# Determination of the pressure at which SiCO4 (Cmmm) attains a target lattice parameter b

The aim is to find the pressure at which the lattice parameter b of SiCO4 (Cmmm) equals 5.741 Å to within 0.010 Å. Calculations were performed with LDA in VASP. Calculations are available only at 5, 10, 15 and 20 GPa.

The search starts at 10 GPa, with a result of 5.644 Å. It is known that pressure usually shortens the lattice parameters. As the value so far is too low, the next run used 5 GPa and yielded 5.745 Å. This meets the target: 5 GPa, with 5.745 Å, after two runs. The setting that would give exactly 5.741 Å, interpolated between the runs, is about 5.20 GPa.